# Crystals of space group P4/mmm: search for a set formation energy

This search looked for a crystal among 11 crystals of space group P4/mmm whose formation energy came to -0.397 eV/atom within 0.070 eV/atom, calculating each candidate in turn with MACE-MPA-0 in MACE. The following table gives the mean nearest-neighbour distance of the candidates, as found in earlier calculations.

| candidate | mean nearest-neighbour distance (Å) |
|---|---|
| HfTiZnPd | 2.79 |
| ZnFe2Co4Si | 2.44 |
| Hf3NbN4 | 2.22 |
| HfTi3N4 | 2.10 |
| CaTi3O6 | 2.09 |
| YScN2 | 2.36 |
| Ta3Co2Cu | 2.68 |
| La2HgGeO6 | 2.14 |
| WMoSi4 | 2.61 |
| Ti2TaNbC4 | 2.19 |
| Ta3GaRu2 | 2.76 |

Earlier results for crystals of space group P4/mmm had shown that those with a larger mean nearest-neighbour distance mostly had a higher formation energy. This guided the choice of candidates.

Calculation began with Ti2TaNbC4, whose formation energy came out at -0.780 eV/atom.

The result fell short of the target, and YScN2, whose mean nearest-neighbour distance was 2.36 Å, was chosen for its larger mean nearest-neighbour distance. It gave -1.765 eV/atom.

With YScN2, the result went the wrong way despite the rule of thumb, which showed that the mean nearest-neighbour distance alone did not settle the matter. The search was continued. Since the value was below the target, the search moved to a larger mean nearest-neighbour distance with Ta3GaRu2, at 2.76 Å, which gave -0.253 eV/atom.

Following a straight line through the two latest results, the target lay at a mean nearest-neighbour distance of about 2.72 Å. Ta3Co2Cu, at 2.68 Å, was the nearest of those left and gave -0.035 eV/atom.

Ta3Co2Cu did not follow the expected trend. Its result lay further from the target, showing that more than the mean nearest-neighbour distance mattered, and the search continued from there. A result that high called for a smaller mean nearest-neighbour distance. The next candidate, WMoSi4, with a mean nearest-neighbour distance of 2.61 Å, gave -0.440 eV/atom.

This was the crystal that had been looked for, and the search ended.